Target: an ionisation energy of 5.63 eV within 0.06 eV. Candidates: 12 films that contain selenium. Calculations: r2SCAN, GPAW 26.7.0, one at a time.

Values of band gap from earlier calculations are as follows.

| candidate | crystal structure | film | band gap (eV) |
|---|---|---|---|
| NaCrSe2(11-20) | R-3m | 7.3 Å | 0.39 |
| SnPb2Se3(100) | I4/mmm | 4.3 Å | 1.60 |
| SnPb2Te2Se(100) | Imm2 | 8.9 Å | 0.73 |
| TlSe(101) | I4/mcm | 5.4 Å | 1.17 |
| Mg3Se2S(10-10) | P-3m1 | 13.1 Å | 1.26 |
| Zn2TeSe(11-20) | R3m | 6.2 Å | 2.12 |
| LiGaSe2(110) | I-42d | 8.3 Å | 2.85 |
| SnSeS(110) | Imma | 5.3 Å | 1.26 |
| Ga2SeS(100) | Pmn2_1 | 9.3 Å | 1.43 |
| PtSnSe(001) | P2_13 | 9.5 Å | 0.60 |
| InAgSe2(11-20) | P3m1 | 6.4 Å | 1.02 |
| Cd2SeS(100) | Pmn2_1 | 8.6 Å | 1.91 |

The choice is guided by earlier results for films that contain selenium, in which those with a larger band gap mostly also have a higher ionisation energy. First candidate: Mg3Se2S(10-10), with an ionisation energy of 4.63 eV. Too low, so a crystal with a larger band gap is next: Zn2TeSe(11-20), with band gap 2.12 eV. It gives 5.68 eV. The result matches the target 5.63 eV, so this is the crystal looked for. The search stops after two runs.